We have 14 crystals of space group P4/mmm that contain sulfur. We want one with a bulk modulus of 16.2 GPa, give or take 2.0 GPa. Each candidate is calculated in turn, using PBE in VASP.

Each candidate's volume per atom is known from earlier calculations. The table lists them.

| candidate | volume per atom (Å³) |
|---|---|
| Ca2ZnCdS4 | 21.3 |
| Y2PS | 21.9 |
| SnPb3S4 | 26.6 |
| K4SeS | 36.7 |
| Yb2SO | 18.5 |
| Pb2SeS | 28.6 |
| Sn2TeS | 29.3 |
| GaInS2 | 20.9 |
| MgSnS2 | 21.8 |
| Ba2SeS | 35.1 |
| YPbPS | 24.7 |
| NaHg2SI | 31.8 |
| Sn2Pb2SeS3 | 26.9 |
| CaSn3Se2S2 | 26.0 |

Here a rule from crystals of space group P4/mmm that contain sulfur helps. As the volume per atom goes up, the bulk modulus mostly goes down in these crystals. We choose accordingly.

The first candidate is Pb2SeS. Its bulk modulus comes out at 49.2 GPa.

Above the target, so the next candidate should have a larger volume per atom. K4SeS, at 36.7 Å³, gives 17.1 GPa.

This crystal meets the target, 16.2 GPa, and we stop after two runs.